Exercise: which of 11 crystals that contain hafnium has a band gap of 4.320 eV, within 0.200 eV? The band gap is calculated with PBE in PySCF 2.15.1, one candidate at a time. All structures were first relaxed. This was done with PBEsol.

The mean atomic mass of each candidate is already known. It is listed below.

```
candidate           mean atomic mass (u)
BaHf2PbO6 (P4/mmm)                 79.75
ZrHf2B2C (P3m1)                    80.31
Hf2ZnSi (P4/mmm)                  112.61
ZrHfO4 (P-4m2)                     55.62
Sr2HfPbO6 (P4/mmm)                 65.69
Sr2HfTiO6 (Fm-3m)                  49.76
HfC (rock salt)                    95.25
Hf2Ag (I4/mmm)                    154.95
Zr3HfO8 (P-42m)                    48.35
SrHf2PbSe6 (Amm2)                 112.56
BaHf2SnO6 (P4/mmm)                 70.90
```

To choose, we look at earlier results for crystals that contain hafnium. There, a smaller band gap mostly goes with a higher mean atomic mass. The first candidate is BaHf2PbO6. Its band gap comes out as 3.537 eV. This is too low. So we pick a crystal with a lower mean atomic mass: Sr2HfPbO6, with 65.69 u. It gives 0.912 eV. The value for Sr2HfPbO6 went away from the target. The mean atomic mass is clearly not the only factor. The search continues. We are too low. A crystal with a lower mean atomic mass should help. Zr3HfO8 has 48.35 u and gives 4.132 eV. This crystal is the one we were looking for.